### Tuning the minimum direct gap of BaSrTi2O6 (Cm) by biaxial strain in the (001) plane

At which biaxial strain in the (001) plane does the minimum direct gap of BaSrTi2O6 (Cm) reach 3.148 eV, within 0.030 eV? Calculations with r2SCAN in the unnamed plane-wave code answer this. We can run at 0, +1.5, +3 and +4.5 %. No other settings are possible.

First run: at 0 %, the value is 2.869 eV.
The first run sat at the edge of the available settings. Its value came out too low. All remaining candidates lie on one side, and +3 % is next. It yields 3.162 eV.
The result lies within the tolerance. No further runs are needed.